To establish the pressure that gives KLiH2S2 (P-4m2) a change in volume per atom of -18.3 %, within 0.8 %, a series of PBEsol calculations is run in ABINIT. Calculations are available only at 4, 8, 12 and 16 GPa.

At 8 GPa, the starting point, the calculation gives -26.3 %. This is below the target. As a single run does not show which direction to take, a second run is made at 16 GPa. It gives -35.2 %. A straight line through the two most recent results suggests the target near 0.8 GPa. The closest available setting is at 4 GPa, and there the value is -18.4 %. The value is thus close enough to the target of -18.3 %, and the search concludes.